This search looked for the pressure that brought the minimum direct gap of AlB3N4 (Pmm2) to 3.90 eV, within 0.02 eV, using HSE06@PBE calculations in GPAW 26.7.0. Before these calculations, all structures were relaxed with PBE+D3(BJ). Runs were possible only at 0, 1, 2, 3 and 4 GPa.

The first calculation was done at 0 GPa and gave 4.29 eV.
The value from the first run, made at the edge of the available settings, was too high. This left settings on one side only. 2 GPa came next and gave 4.06 eV.
From the last two runs, a linear estimate placed the target near 3.4 GPa. The closest setting that could be used was 3 GPa, where the value was 3.98 eV.
The straight line through the two latest points met the target at about 4.0 GPa. At 4 GPa, the nearest available setting, the result was 3.91 eV.
This met the target within the tolerance. In all, four runs were made.